We look for the thickness of a film with (11-20) faces that brings the band gap of Mg4TeSeS2 (P3m1) to 3.039 eV, allowing a deviation of 0.040 eV. The runs are PBEsol calculations carried out in GPAW. Calculations are available only at 4.2, 6.3, 8.4 and 10.5 Å, so the answer has to be chosen from among these settings.

At 8.4 Å, the first run gives a value of 2.457 eV. That lies below the target. To learn which way to move, we add a run at 6.3 Å, which gives 2.574 eV. Since the last step helped without reaching the target, we continue in the same direction to 4.2 Å. The result is 3.064 eV. That is close enough to the target, and the search is complete after three runs.